The question is which of 11 crystals that contain lithium has an elastic constant C12 of 48 GPa, within 3 GPa. The elastic constant C12 is calculated for one candidate at a time with MACE-MPA-0 in MACE 0.3.16. The mean nearest-neighbour distance of each candidate, known from earlier calculations, is listed in the table below.

```
candidate  structure  mean nearest-neighbour distance (Å)
Li2SnN2        P-3m1                               2.1244
CsLi2Sb      Heusler                               3.3033
LiC         I4_1/acd                               1.7207
LiPd2Sn      Heusler                               2.7489
SrLiSn      P6_3/mmc                               3.1315
LiAlO2        P4/mmm                               1.8727
KLiTi4O8       F-43m                               2.0524
Li3In          Fm-3m                               2.9003
LiAgIBr          R3m                               2.8578
Li2Ag            R3m                               2.8119
LiAlO2      P4_12_12                               1.8276
```

For crystals that contain lithium, earlier results indicate that the elastic constant C12 is mostly lower when the mean nearest-neighbour distance is larger. This trend was applied when selecting candidates. A first calculation for LiAlO2 (P4/mmm) yields 28 GPa. The result is below the target. LiC, whose mean nearest-neighbour distance is smaller (1.7207 Å), is calculated next, and 49 GPa is obtained. With this, the sought crystal is found, and no further candidates were calculated.